The question addressed is which of 10 crystals of space group P4/mmm that contain nitrogen has an elastic constant C11 of 534 GPa, within 20 GPa. The elastic constant C11 is calculated one candidate at a time with PBE in the unnamed plane-wave code. For each candidate, the mean nearest-neighbour distance has been determined in earlier calculations. These values are collected in the table below.

```
candidate  mean nearest-neighbour distance (Å)
K2CaIN                                   2.836
Ti2CN                                    2.143
CaAg2IN                                  2.507
Cr2CN                                    2.048
TaNbN2                                   2.208
Zr2CN                                    2.324
ScInN2                                   2.299
Hf2CN                                    2.300
Mg6Zn2BN                                 2.360
Mg6Zn2AlN                                2.455
```

The selection is guided by a trend seen in earlier results for crystals of space group P4/mmm that contain nitrogen: where the mean nearest-neighbour distance is larger, the elastic constant C11 is mostly lower.

A first calculation was made for K2CaIN, giving 31 GPa. To bring the result up, a candidate with a smaller mean nearest-neighbour distance is needed. The next calculation is for ScInN2, with a mean nearest-neighbour distance of 2.299 Å, and gives 355 GPa. The value is too low. The search moves to a smaller mean nearest-neighbour distance. For Ti2CN, with 2.143 Å, the result is 526 GPa. With this result, the crystal sought is identified, and the search is stopped.